### Finding a crystal with a given maximum gap near the Fermi level among antimony-doped crystals

We searched 14 antimony-doped crystals for one with a maximum gap near the Fermi level of 2.16 eV, within 0.08 eV, computing the maximum gap near the Fermi level of each candidate in turn with r2SCAN in GPAW. The table below lists the distance to the site's neighbours of each candidate, as known from earlier calculations.

```
candidate     crystal structure                      defect  mean distance to neighbours (Å)
HfGe5N8                     I-4  Sb-doped, cell of 28 atoms                           2.1255
CdP2                     Pna2_1  Sb-doped, cell of 24 atoms                           2.4781
Mg4Si2GeSnN8                 P1  Sb-doped, cell of 32 atoms                           2.0735
Si5Ge7                     P3m1  Sb-doped, cell of 36 atoms                           2.6218
Si3Ge3N8                     C2  Sb-doped, cell of 28 atoms                           2.0729
Si11Ge5                      Pm  Sb-doped, cell of 32 atoms                           2.5819
Al4GaInAs6                 C222  Sb-doped, cell of 24 atoms                           2.6148
GeTe                        R3m  Sb-doped, cell of 32 atoms                           3.1098
Si5SnC6                      Cm  Sb-doped, cell of 24 atoms                           2.0750
Cd4Te3Se                    R3m  Sb-doped, cell of 32 atoms                           2.7710
SiGe                     P6_3mc  Sb-doped, cell of 32 atoms                           2.5988
Si3Ge2Sn                   P3m1  Sb-doped, cell of 24 atoms                           2.6055
Si3SnO8                    Cmmm  Sb-doped, cell of 24 atoms                           2.0615
C                       diamond  Sb-doped, cell of 32 atoms                           1.9180
```

The choice is guided by earlier results for antimony-doped crystals, in which a larger distance to the site's neighbours mostly came with a smaller maximum gap near the Fermi level.

A first calculation for Sb-doped HfGe5N8 yields a maximum gap near the Fermi level of 0.66 eV. The result is under the target, so the next choice was Sb-doped C, with its smaller distance to the site's neighbours of 1.9180 Å. It gives 3.71 eV. Joining the last two results by a straight line suggests a distance to the site's neighbours of roughly 2.0235 Å. The closest remaining candidate is Sb-doped Si3SnO8, at 2.0615 Å, which yields 2.21 eV. This is within the tolerance, so the crystal sought has been found after three runs.